At which biaxial strain in the (001) plane does the band gap of Hf5GeN8 (I-4) reach 1.764 eV, within 0.005 eV? To answer this, we ran PBE calculations in the unnamed plane-wave code. We only have calculations at -2.25, -1.5, -0.75 and 0 %, so those are the settings to choose from.

At 0 %, the first result is 1.809 eV.

An extreme setting was tried first. The value there is too high. Only one direction is left open. Setting −1.5 % is run next. It yields 1.736 eV.

The last two points, joined by a straight line, hit the target at about −0.92 %. At −0.75 %, the nearest setting on offer, the result is 1.767 eV.

That is within the tolerance, so the search stops here.